# Looking through crystals of three elements for the shear modulus we are after

Among 10 crystals of three elements, which one has a shear modulus close to 54 GPa? We accept anything within 3 GPa. Each run is a rigid-ion Morse calculation in LAMMPS. We start from what earlier calculations give us. That is the volume per atom of every candidate, listed below.

```
candidate	structure	volume per atom (Å³)
Sr2MnO3	C2/c	16.03
SiGeO4	P2_1/c	8.88
TiSiO4	F-43m	20.02
Sr3MgO4	P4/mmm	15.49
CrFeO3	R3c	9.67
SrZnO2	P4/mmm	13.93
Si3GeO8	C2	14.49
Co2Ni3O5	R-3m	9.33
MgZn5O6	P3m1	11.70
MgAl2O4	R3m	9.28
```

Here is a rule of thumb for crystals of three elements. When the volume per atom is larger, the shear modulus is mostly lower. Earlier results support this, and we use it to choose.

We calculate SiGeO4 first and get 153 GPa.

Above target. We go to Sr2MnO3, with its larger volume per atom of 16.03 Å³, and get 24 GPa.

The last two results define a straight line. That line reaches the target near a volume per atom of 14.37 Å³. So we take Si3GeO8, at 14.49 Å³, and get 32 GPa.

Fit a line through the two latest results. It suggests a volume per atom of roughly 10.25 Å³. Among the rest, CrFeO3 is closest with 9.67 Å³. That gives 114 GPa.

A linear estimate from the last two points says the volume per atom should be about 13.20 Å³. The closest remaining candidate is SrZnO2, with 13.93 Å³. Its result is 54 GPa.

This meets 54 GPa within the tolerance. So the search has found its crystal.